This entry determines the share of Na replaced by K at which the lattice parameter a of Na2Se (antifluorite) reaches 7.534 Å, within 0.040 Å, using PBEsol calculations in VASP. Of all possible settings, only 0, 12.5, 50, 87.5 and 100 % are covered by calculations.

Starting at 0 % yields 6.767 Å. Too low a value at the very first setting, which lies at one end of the range, leaves settings on one side only. Of these, 12.5 % is tried next and gives 6.893 Å.

The last two runs, joined by a straight line, point to roughly 76 %. 87.5 % is the closest setting available and yields 7.526 Å. That result meets the target of 7.534 Å within the tolerance, so no further runs are needed.